## Selection among crystals that contain nitrogen by minimum direct gap

A crystal with a minimum direct gap of 2.098 eV within 0.200 eV is sought among 14 crystals that contain nitrogen. The calculations, performed one candidate at a time, employ G0W0@PBEsol in VASP. All calculations were performed on structures previously relaxed at the r2SCAN level. The following table gives the known mean atomic mass for all candidates.

```
candidate	structure	mean atomic mass (u)
ZrPN3	Amm2	32.8
InAlN2	P3m1	42.5
Al3InN4	Cm	31.5
Sc3AlN4	Pmmm	27.2
GaN	wurtzite	41.9
Si3Ge2SnN8	Cc	32.9
MgCN2	R-3m	16.1
GaBN2	P-4m2	27.1
YN	rock salt	51.5
HfPN3	Amm2	50.3
ScAlIn2N4	Cm	44.7
AlN	wurtzite	20.5
ZrSi3Ge2N8	Cc	30.9
Y3AlInN5	Cm	47.9
```

The choice of the next candidate is informed by earlier results for crystals that contain nitrogen, in which the minimum direct gap tends to be smaller where the mean atomic mass is higher.

We begin with ZrSi3Ge2N8, for which the minimum direct gap comes out as 4.409 eV. With the result too high, Y3AlInN5 is selected for its higher mean atomic mass (47.9 u). Its calculated value is 2.537 eV. The result being too high, the search proceeds to HfPN3, whose mean atomic mass of 50.3 u is higher. It returns 2.019 eV. Its result meets the target of 2.098 eV, so this is the crystal that was looked for.